# Finding the isotropic strain that gives BaS (rock salt) a chosen band gap

The task here is to find the isotropic strain that brings the band gap of BaS (rock salt) to 2.11 eV, with a tolerance of 0.01 eV. The answer comes from calculations with PBEsol using the unnamed plane-wave code. Calculations are available only at the following settings: -3, -2.5, -2, -1, -0.5, 0, +0.5, +1, +1.5, +2.5 and +3 %.

Our starting point is +1 %, which gives 2.09 eV. Too low, then. One result alone does not show the direction, so the next run is at 0 %. The result is 2.04 eV. If we draw a straight line through the last two results, it meets the target near +1.40 %. We run at +1.5 %, the closest setting available, and obtain 2.11 eV. The result lies within the tolerance, so no further runs are needed.

The table below lists all of these runs in the order in which they were made.

| strain (%) | band gap (eV) |
|---|---|
| 1 | 2.09 |
| 0 | 2.04 |
| 1.5 | 2.11 |